# Search among crystals that contain zinc for a given maximum atomic spin moment

I want to find which of the 13 crystals that contain zinc reaches a maximum atomic spin moment of 0.58 μB, within 0.10 μB. To answer this I calculate one candidate at a time with WC in SIESTA.

The table below lists the volume per atom of each candidate from earlier calculations.

| candidate | structure | volume per atom (Å³) |
|---|---|---|
| Mn2Zn2Te3Se | P3m1 | 22.24 |
| Zn4CdCuO6 | R3 | 12.23 |
| Zn4CdCoO6 | R3 | 12.26 |
| Mn3Zn4Pt | Cmmm | 13.32 |
| Mn3Zn4Au | Cmmm | 13.57 |
| Mn3Zn4Ag | Cmmm | 13.49 |
| Mn3Zn2O8 | C2/m | 10.09 |
| Mn3Zn4Ni | Cmmm | 12.50 |
| MnZn3 | Cu3Au type | 13.07 |
| Mg2ZnCuO4 | R3m | 9.54 |
| Mn3Zn4Cu | Cmmm | 12.62 |
| MnZn | CsCl type | 12.69 |
| Mn4ZnO8 | R-3m | 10.63 |

Among crystals that contain zinc, a larger volume per atom has mostly gone with a larger maximum atomic spin moment in earlier results, so I chose the next candidate on that basis.

First run: Mn3Zn4Au, giving 3.16 μB. The value lies above the target, which points to a smaller volume per atom. The next candidate is Mg2ZnCuO4, with 9.54 Å³, and it yields 0.57 μB. The result meets the target value 0.58 μB, so this is the crystal I was looking for.